## Target volume per atom of NbAsO4 (Pmn2_1) by varying the strain along [001] under uniaxial stress

We searched for the strain along [001] under uniaxial stress that brings the volume per atom of NbAsO4 (Pmn2_1) to 14.85 Å³ within 0.02 Å³, using PBE+D3(BJ) in VASP. No setting other than -1.2, 0, +1.2 and +2.4 % can be run.

Starting at +2.4 %, we obtain 15.18 Å³.

0 % is run next, because the value is too high and stretching a crystal usually gives it more volume. It gives 14.85 Å³. This lies close enough to the target of 14.85 Å³, and the search is complete after two runs.